Searching crystals of space group Pnma that contain tin for a target mean nearest-neighbour distance

Which of 11 crystals of space group Pnma that contain tin has a mean nearest-neighbour distance of 2.499 Å, within 0.040 Å? The mean nearest-neighbour distance is calculated with PBEsol in the unnamed code, one candidate at a time. Known for all candidates is the mean atomic mass, listed here:

```
candidate  mean atomic mass (u)
Sn2S3                     66.72
CsSnCl3                   71.59
CsSnBr3                   98.27
SrSnS3                    60.50
Ni3Sn2                    82.70
SnSO4                     35.79
NiSn                      88.70
Ba2SnO4                   65.34
SnTeO4                    51.72
SnSeO4                    43.61
Rh2Sn                    108.18
```

Among crystals of space group Pnma that contain tin, a higher mean atomic mass mostly goes with a larger mean nearest-neighbour distance, according to earlier results. The choice of candidate follows this.

Calculated first, SnTeO4 gives a mean nearest-neighbour distance of 1.896 Å. Since the value is too low, Ni3Sn2 follows, with its higher mean atomic mass of 82.70 u. The result is 2.510 Å. This crystal meets the target within the tolerance, which ends the search.